For Si3Ge (P-4m2), we search for the biaxial strain in the (100) plane that gives a mean nearest-neighbour distance of 2.378 Å, with a tolerance of 0.002 Å. The calculations use PBEsol in VASP 6.6.1. Runs can only be done at the following settings: 0, +1.2, +2.4 and +3.6 %.

The first run, at 0 %, gives 2.368 Å. The result so far is too low. Since stretching a crystal usually moves its atoms apart, the next run uses +2.4 %, which gives 2.390 Å. Drawing a straight line through the last two results, the target lies near +1.1 %. The nearest available setting, +1.2 %, gives 2.379 Å. That is close enough to 2.378 Å, and the search ends after three runs.